Sc2GaInN4 (R3m): reaching a set density by adjusting biaxial strain in the (0001) plane

I am looking for the biaxial strain in the (0001) plane at which the density of Sc2GaInN4 (R3m) comes to 4.89 g/cm³ (within 0.02 g/cm³), using PBE in VASP. My runs are restricted to -3, -1.5, 0, +1.5 and +3 %.

At 0 % I get 4.80 g/cm³.

The value so far was too low. Since stretching a crystal usually lowers its density, I moved to -3 %, on the side this points to, and obtained 5.00 g/cm³.

On a linear estimate through the last two runs, the target lies at about -1.3 %. I used -1.5 %, the nearest available, and obtained 4.90 g/cm³.

This result lies within the tolerance, and I ended the search at this point.